The task is to find, among 10 crystals that contain palladium, a crystal with a degree of spin polarisation near the Fermi level of 13.26 %, within 2.00 %. Candidates are calculated one at a time with PBEsol in VASP. Each candidate is listed below with its mean atomic mass, which is already known.

```
candidate    structure  mean atomic mass (u)
FePd3       Cu3Au type                    94
MnPd              R-3m                    81
Mn2FePd         P4/mmm                    68
MnPd           WC type                    81
Co3Pd3Mo2         Pmmm                    86
CaHoPd2        Heusler                   104
FePd3B4             Pm                    52
CoPdGe2           Pmm2                    78
V2Pd3PtGe2          Pm                    95
CePd2Si2        I4/mmm                    82
```

As a guide, earlier data on crystals that contain palladium show that the degree of spin polarisation near the Fermi level is mostly higher for those whose mean atomic mass is higher. The search starts with CaHoPd2, which gives 84.41 %. Since the value exceeds the target, a crystal with a lower mean atomic mass is chosen next. This is FePd3B4, at 52 u, which gives 14.33 %. This matches the target within the tolerance, so this crystal is the one sought.